**Search for a target effective hole mass among crystals of space group P1**

Which of 16 crystals of space group P1 has an effective hole mass of 1.58 mₑ, within 0.10 mₑ? The effective hole mass is calculated for one candidate at a time with PBE in CP2K. All structures are those obtained by prior relaxation with PBEsol. Earlier calculations provide the band gap for every candidate, as shown below.

```json
[
  {"candidate": "AlGaIn4As4P2", "band gap (eV)": 0.402},
  {"candidate": "LiAg3C2O6", "band gap (eV)": 0.980},
  {"candidate": "Zr2HfSi3N8", "band gap (eV)": 2.584},
  {"candidate": "AlGa3In2N6", "band gap (eV)": 1.388},
  {"candidate": "ScGa4In3N8", "band gap (eV)": 1.083},
  {"candidate": "Ti2SiGeN4O2", "band gap (eV)": 2.438},
  {"candidate": "MgZn3Si4N8", "band gap (eV)": 3.518},
  {"candidate": "Si8Ge3Sn", "band gap (eV)": 0.474},
  {"candidate": "HfSiGe4Sn2O16", "band gap (eV)": 3.064},
  {"candidate": "ZrHf2Si3N8", "band gap (eV)": 2.701},
  {"candidate": "Ba2PbAs2O8", "band gap (eV)": 3.483},
  {"candidate": "Al3GaIn2N6", "band gap (eV)": 2.072},
  {"candidate": "Mg4Si2GeSnN8", "band gap (eV)": 2.954},
  {"candidate": "HfSiCO6", "band gap (eV)": 4.775},
  {"candidate": "SiGe2CN4O2", "band gap (eV)": 3.692},
  {"candidate": "Mg4ZrSi2SnN8", "band gap (eV)": 2.678}
]
```

Among crystals of space group P1, a larger band gap has mostly gone with a larger effective hole mass in earlier results. The choice of candidates follows this rule.

For ScGa4In3N8, the first candidate, the effective hole mass comes out as 0.43 mₑ. Too low, so the search turns to a larger band gap, choosing Zr2HfSi3N8 (2.584 eV), which gives 1.51 mₑ. This meets the target of 1.58 mₑ within the tolerance, so the crystal is the one looked for.